**The biaxial strain in its plane that gives ZrSnTeSe3 (single layer) a chosen film height**

The target is a film height of 3.43 Å for ZrSnTeSe3 (single layer), within 0.01 Å. The setting to vary is biaxial strain in its plane. Each run uses r2SCAN+rVV10+SOC in the unnamed code. The settings at which a calculation may be performed are restricted to -1.5, 0, +1.5 and +3 %.

Start at +3 %. The result is 3.40 Å.

The first value was too low. It came from a setting at the end of the range. Every other setting lies on the same side. We try 0 % and get 3.47 Å.

Draw a straight line through the last two results. It meets the target near +1.7 %. The closest setting is +1.5 %, which gives 3.43 Å.

The target is 3.43 Å, and this is within the tolerance. We stop here.